Target: a Fermi velocity of 3.40 ×10⁵ m/s, within 0.10 ×10⁵ m/s. Candidates: 10 crystals that contain sulfur. Method: LDA in GPAW 26.7.0, one calculation per candidate. For the record, PBE was used to relax the crystal structures before these values were calculated.

For every candidate, the mean atomic mass is known in advance, as the table shows.

```
candidate  structure  mean atomic mass (u)
VS         NiAs type                 41.50
MnS        NiAs type                 43.50
Cd2SeS          R-3m                 83.96
LiGaTeS         P3m1                 59.08
Cu2SeS          P3m1                 59.53
CdSnSeS       P4/mmm                 85.54
InAuSeS          R3m                105.71
NiS        NiAs type                 45.38
CdPbSeS       P4/mmm                107.66
MgHgS2        P4/mmm                 72.25
```

The choice is guided by a trend seen earlier for crystals that contain sulfur: those with a higher mean atomic mass tend to have a higher Fermi velocity. The first candidate is InAuSeS, with a Fermi velocity of 5.44 ×10⁵ m/s. Too high, so the next pick has a lower mean atomic mass. That is MgHgS2, at 72.25 u, and it comes out at 5.59 ×10⁵ m/s. Here the rule of thumb fails: MgHgS2 lands further from the target. Mean atomic mass is clearly only part of the picture. The search continues. Since the value was too high, I went for VS, with a lower mean atomic mass of 41.50 u. It came out at 3.45 ×10⁵ m/s. That matches 3.40 ×10⁵ m/s closely enough, so this crystal is the one.